The minimum direct gap of Li3Bi (P6_3/mmc) should come to 0.856 eV, within 0.005 eV. Calculations in FLEUR with WC show at which strain along [11-20] under uniaxial stress this happens. A prior relaxation with PBEsol supplies the structures used here. Runs are possible only at 0, +0.8, +1.6 and +2.4 %.

Starting at 0 %, the calculation returns 0.892 eV. The first run sits at an end of the available range, and its value is too high. This leaves settings on one side only. The next run uses +1.6 % and gives 0.826 eV. By a straight line through the two latest runs, the target falls at about +0.87 %. The closest setting, +0.8 %, yields 0.859 eV. The target of 0.856 eV is reached at +0.8 %, where the value is 0.859 eV.

The table below lists all runs in the order in which they were made.

```
strain (%)  minimum direct gap (eV)
0                             0.892
1.6                           0.826
0.8                           0.859
```